## Finding the pressure that gives RuC3Br2O3 (C2/m) a target lattice parameter b

Find the pressure for which the lattice parameter b of RuC3Br2O3 (C2/m) is 7.47 Å, to within 0.03 Å. The lattice parameter b comes from HSE06+D3 calculations in VASP. The available settings are 0, 2, 4 and 8 GPa. There are no runs at any other setting.

Starting point: 8 GPa, which gives 6.85 Å. We know that pressure usually shortens the lattice parameters. With the current value too low, that points to 4 GPa, and the run there gives 7.04 Å. Same direction, one step further: 2 GPa, with 7.19 Å. A linear estimate from the last two runs gives about -1.7 GPa. The closest available setting is 0 GPa, and it gives 7.49 Å. 0 GPa gives 7.49 Å, which meets the target of 7.47 Å. That took four runs.